**Searching among films with (100) faces for a crystal with a prescribed minimum direct gap**

We search 10 films with (100) faces for a crystal with a minimum direct gap of 4.8 eV, accepting deviations up to 0.1 eV. Each candidate is calculated separately with PBE in VASP. The following table lists the mean nearest-neighbour distance of each candidate, as known from earlier calculations.

| candidate | crystal structure | film | mean nearest-neighbour distance (Å) |
|---|---|---|---|
| AlGaO3(100) | C2/m | 11.8 Å | 1.8619 |
| Na2TeO3(100) | Pma2 | 21.2 Å | 2.0575 |
| GaIn2AsP2(100) | Imm2 | 6.2 Å | 2.4612 |
| In4SeS5(100) | C2 | 14.6 Å | 2.5718 |
| AgInTe2(100) | P-42_1m | 7.3 Å | 2.7589 |
| Pb5SeS4(100) | Immm | 4.3 Å | 2.7477 |
| Mg5Te2S3(100) | I-4m2 | 6.4 Å | 2.5194 |
| Zn5TeSeS3(100) | Imm2 | 4.0 Å | 2.3186 |
| Al3Ga2As2P3(100) | Imm2 | 4.0 Å | 2.3334 |
| CO2(100) | P4_12_12 | 4.1 Å | 1.2499 |

In earlier results for films with (100) faces, those with a larger mean nearest-neighbour distance have mostly shown a smaller minimum direct gap, and the selection of candidates relies on this. The first candidate is AlGaO3(100), for which the minimum direct gap comes out as 3.0 eV. The result is below the target, so we continue with CO2(100), a candidate with a smaller mean nearest-neighbour distance (1.2499 Å), and obtain 4.8 eV. With this value inside the tolerance, the crystal sought has been found, and the search ends after two runs.